## Tuning the band gap of B (R-3m) by strain along [1-100] under uniaxial stress

The target was a band gap of 1.407 eV for B (R-3m), with a tolerance of 0.010 eV, and the setting to find was the strain along [1-100] under uniaxial stress. All runs used PBEsol in VASP. I was limited to runs at -3, -1.5, 0, +1.5 and +3 %, so no intermediate settings were tried.

The starting point was 0 %, and the run there gave 1.326 eV. The value was below the target, but a single run gave no direction, so I tried -1.5 % as well. That gave 1.233 eV. The last two runs, joined by a straight line, pointed to about +1.3 %. The closest setting I could use was +1.5 %, and it gave 1.368 eV. A straight line through the last two runs reached the target at about +2.4 %. The nearest available setting was +3 %, which gave 1.402 eV. The result was within the tolerance, which ended the search after four runs.